## Selecting a crystal with a target effective electron mass from crystals that contain sodium

Which of 9 crystals that contain sodium reaches an effective electron mass of 0.343 mₑ, within 0.007 mₑ? To answer this, the effective electron mass is calculated with rSCAN in GPAW 26.7.0, one candidate after another. Earlier calculations have already provided the band gap for every candidate, and these values are collected below.

```json
[
  {"candidate": "Na4Br3Cl", "structure": "Pm-3m", "band gap (eV)": 5.1},
  {"candidate": "Na4BrCl3", "structure": "Pm-3m", "band gap (eV)": 5.6},
  {"candidate": "NaAgIBr", "structure": "R3m", "band gap (eV)": 2.5},
  {"candidate": "Na3Sb", "structure": "P6_3/mmc", "band gap (eV)": 0.8},
  {"candidate": "Na2PdC2", "structure": "P-3m1", "band gap (eV)": 1.0},
  {"candidate": "NaBr", "structure": "rock salt", "band gap (eV)": 4.9},
  {"candidate": "NaLi7O4", "structure": "P-43m", "band gap (eV)": 5.2},
  {"candidate": "NaCl", "structure": "rock salt", "band gap (eV)": 5.9},
  {"candidate": "NaAgBrCl", "structure": "R3m", "band gap (eV)": 2.8}
]
```

The choice of candidates is guided by earlier results for crystals that contain sodium, in which the effective electron mass is mostly larger where the band gap is larger. For the first candidate, NaAgBrCl, the result is 0.324 mₑ. Since this is too low, a crystal with a larger band gap is taken next: NaBr, with a band gap of 4.9 eV, which gives 0.328 mₑ. This falls short of the target, and the search therefore turns to a crystal with a larger band gap, namely NaLi7O4 (5.2 eV). Its result is 0.638 mₑ. The result lies above the target, so the next candidate should have a smaller band gap. This is Na4Br3Cl, whose band gap is 5.1 eV, and it yields 0.345 mₑ. With this result, the crystal in question is identified as the one that was sought, after four runs in total.